For Sn3PbTe4 (Pm-3m), the lattice parameter a is to reach 6.240 Å, within 0.010 Å. The pressure needed for this is found with PBEsol calculations in VASP 6.6.1. Values can be obtained at 0, 1.5, 3 and 6 GPa, but not in between.

A first run is made at 6 GPa. The result is 6.114 Å. The next run uses 1.5 GPa and gives 6.260 Å. This choice follows from the last result, which was too low, and from the fact that pressure usually shortens the lattice parameters. The results at 1.5 GPa and 6 GPa enclose the target. The next run is at 3 GPa, which lies between them. It gives 6.206 Å. Neither 1.5 GPa nor 3 GPa reaches 6.240 Å within the tolerance, though the target lies between their results. These two settings are neighbours, so no setting fits. Of the two, 1.5 GPa is closer, with 6.260 Å. A straight line through both results meets the target near 2.1 GPa.